Using r2SCAN in the unnamed plane-wave code, we searched for the share of Cd replaced by Zn at which the lattice parameter a of Cd2TeSe (P-4m2) equalled 4.506 Å within 0.020 Å. Calculations were limited to the settings 0, 25, 50, 75 and 100 %.

We began at 25 % and obtained 4.416 Å. As the first value was too low and its trend unknown, a second run was made at 50 %, which gave 4.313 Å.

The linear estimate from the last two runs was about 3 %. The closest setting available was 0 %, and it gave 4.494 Å. This fell within the tolerance, so the search was complete after three runs.